## A crystal with the wanted effective electron mass among crystals of four elements

Which of these 9 crystals of four elements has an effective electron mass of 0.237 mₑ, within 0.030 mₑ? I calculated the effective electron mass one candidate at a time with PBE in VASP. From earlier calculations, the band gap of each candidate is already known:

```
candidate,structure,band gap (eV)
BaSc2HfO6,R32,2.780
BaLiB3S6,Cc,2.803
K2Zn3P2I2,Ima2,2.291
Zn2Be2TeSe3,Pmm2,1.504
Al3InAs2P2,Pm,1.087
ZnCd2HgS4,P3m1,0.615
Mg3ZnCd2O6,C2/m,1.348
AlGa3In2N6,Pm,0.557
ZnTl2ICl3,P2_1,3.578
```

Guide for the choice: in earlier results for crystals of four elements, those with a larger band gap mostly also have a larger effective electron mass.

The first run is for ZnTl2ICl3: 0.892 mₑ. The result is above the target, so the next candidate should have a smaller band gap. K2Zn3P2I2 has 2.291 eV and comes out at 0.254 mₑ. This crystal fits the target of 0.237 mₑ. The search ends here.